Exercise: tuning the lattice parameter a of W3MoS8 (Imm2) through the share of S replaced by O

The lattice parameter a of W3MoS8 (Imm2) depends on the share of S replaced by O. We look for the share of S replaced by O at which it equals 3.1495 Å, within 0.0200 Å. All runs use PBE+D3(BJ) in the unnamed code. Only the settings 0, 25, 50, 75 and 100 % are available for the calculations.

Step 1: run at 25 %. The value is 3.0689 Å. We are below the target. To find the direction, we make a second run at 50 %. It yields 2.9855 Å. The linear estimate is 1 %. Of the available settings, 0 % is nearest. It yields 3.1533 Å. The value matches the target within the tolerance. The search is complete after three runs.